**Matching a target defect formation energy within a set of point defects in crystals that contain zinc**

The target is a defect formation energy of 4.365 eV ± 0.300 eV. Among 12 point defects in crystals that contain zinc, candidates are calculated one by one using MACE-MPA-0+D3(BJ) (MACE 0.3.16).

Earlier calculations give the outward shift of the neighbours of each candidate:

```
candidate,crystal structure,defect,mean outward shift of neighbours (Å)
MgZnCdO3,P3m1,"Zn-on-Mg antisite (site 2 of 2), cell of 36 atoms",0.01
MgZn3O4,P3m1,"Zn vacancy (site 3 of 3), cell of 31 atoms",0.12
Zn2GeSnO6,R3,"Ge vacancy, cell of 39 atoms",0.15
Zn6Te2Se3S,P3m1,"Te vacancy (site 2 of 2), cell of 35 atoms",-0.22
Zn6Te2SeS3,Pmm2,"S vacancy (site 1 of 3), cell of 23 atoms",0.02
LaZnPO,P4/nmm,"Zn vacancy, −2.4% biaxial strain in the (001) plane, cell of 31 atoms",-0.07
Zn2CdHgS4,Cm,"Hg-on-Cd antisite, +1% biaxial strain in the (10-10) plane, cell of 32 atoms",0.02
ZnO,zinc blende,"O vacancy, cell of 31 atoms",-0.27
Mg6ZnCdO8,P2/m,"Mg vacancy (site 4 of 4), cell of 31 atoms",0.11
InGaZnO4,R3m,"In vacancy, cell of 27 atoms",0.26
Zn2CdO3,Cmc2_1,"Cd vacancy, cell of 23 atoms",0.07
ZnCdH4O4,P2/m,"O vacancy (1-fold site), cell of 29 atoms",-0.95
```

For point defects in crystals that contain zinc, a higher defect formation energy is mostly found together with a larger outward shift of the neighbours, according to earlier results. Candidates are chosen accordingly.

1. Initial candidate: the Zn vacancy in LaZnPO, with 1.031 eV.
2. The result is too low. Next is a crystal with a larger outward shift of the neighbours: the In vacancy in InGaZnO4, with 0.26 Å. It gives 8.249 eV.
3. A linear estimate in outward shift of the neighbours gives about 0.08 Å. The best match left is the Cd vacancy in Zn2CdO3 (0.07 Å), with 4.128 eV.

This crystal is therefore identified as the one sought, and no further candidates are examined.